Finding the biaxial strain in the (001) plane that gives Ru3WO8 (Pmmm) a set volume per atom

The task: find the biaxial strain in the (001) plane that gives Ru3WO8 (Pmmm) a volume per atom of 10.308 Å³, within 0.010 Å³. We calculate with LDA in SIESTA 5.4.2. We restrict the search to the settings we can compute, which are -0.5, 0, +0.5 and +1 %.

We start at 0 %. The result is 10.374 Å³. Here stretching a crystal usually gives it more volume. Our result is too high, so −0.5 % is the sensible next step. It yields 10.302 Å³. That is close enough to 10.308 Å³, and we stop here after two runs. Between the runs, exactly 10.308 Å³ lies at about −0.458 %.